## A survey of single layers that contain fluorine in pursuit of a target band gap

Among 10 single layers that contain fluorine, the search is for a crystal with a band gap of 1.34 eV, allowing 0.10 eV. Each candidate's band gap is computed in turn with PBEsol in VASP. For each candidate, the mean nearest-neighbour distance is already known from previous calculations:

```
candidate,mean nearest-neighbour distance (Å)
PbIF,2.80
TiF3,1.98
TlF,2.43
YF,2.35
VCrF6,1.92
SrBiTe2F,2.76
InF,2.32
SrBiO2F,2.26
SrIF,2.79
AgF2,2.07
```

Previous results for single layers that contain fluorine reveal that the mean nearest-neighbour distance and the band gap tend to rise together, those with a larger mean nearest-neighbour distance mostly having a larger band gap. This helps to narrow the search. Calculated first, TlF has a band gap of 3.50 eV. The result exceeds the target, and the search turns to a smaller mean nearest-neighbour distance. The choice is TiF3, at 1.98 Å, which yields 0.00 eV. The target should lie near a mean nearest-neighbour distance of 2.15 Å, by a straight line through the last two results. AgF2 has 2.07 Å, the nearest value left. The calculation gives 0.00 eV. The result falls short of the target, and the search turns to a larger mean nearest-neighbour distance. The choice is InF, at 2.32 Å, which yields 1.82 eV. Linear estimation gives a mean nearest-neighbour distance of about 2.25 Å for the target. Among the candidates left, SrBiO2F lies nearest at 2.26 Å, and its result is 1.41 eV. The result identifies this crystal as the one sought, which concludes the search.